Our task is to find the pressure for which the mean nearest-neighbour distance of Zr2HfO6 (P-3m1) comes to 2.201 Å, allowing a deviation of 0.001 Å. The calculations are done with PBE in Quantum ESPRESSO. The calculations can only be run at the following settings: 0, 2, 4 and 8 GPa.

Our first calculation is at 0 GPa. The result is 2.207 Å. The result so far is too high. Since pressure usually brings the atoms closer together, the next setting should lie on the side that corrects this, so we ran 2 GPa, which gave 2.201 Å. That is close enough to the target of 2.201 Å, and no further runs were needed. In total the search took two runs.